## Searching crystals of three elements for a target density

Which of 9 crystals of three elements has a density of 3.49 g/cm³, within 0.20 g/cm³? We calculate the density with RPBE+D3 in VASP, one candidate at a time. Already known for each candidate is the mean atomic mass, listed here:

<table>
<tr><th>candidate</th><th>mean atomic mass (u)</th></tr>
<tr><td>CeRh3B2 (P6/mmm)</td><td>78.4</td></tr>
<tr><td>ZrBrN (Pmmn)</td><td>61.7</td></tr>
<tr><td>BaTiO3 (P4mm)</td><td>46.6</td></tr>
<tr><td>CsSnI3 (cubic perovskite)</td><td>126.5</td></tr>
<tr><td>KFeF3 (cubic perovskite)</td><td>30.4</td></tr>
<tr><td>BiClO (P4/nmm)</td><td>86.8</td></tr>
<tr><td>LiAlH4 (P4/mmm)</td><td>6.3</td></tr>
<tr><td>Sr3SnO (Pm-3m)</td><td>79.5</td></tr>
<tr><td>BPO4 (I-4)</td><td>17.6</td></tr>
</table>

In crystals of three elements, a higher mean atomic mass usually comes with a higher density, according to earlier results. The search relies on this.

1. For LiAlH4, the first candidate, the calculation gives 1.03 g/cm³.
2. That is too low, so the next candidate has a higher mean atomic mass: BaTiO3, at 46.6 u. It gives 5.67 g/cm³.
3. From a straight line through the last two points, the target falls at a mean atomic mass of about 27.7 u. We take KFeF3 (30.4 u), the nearest one left, and get 3.40 g/cm³.

This is the crystal sought. The search takes three runs in all.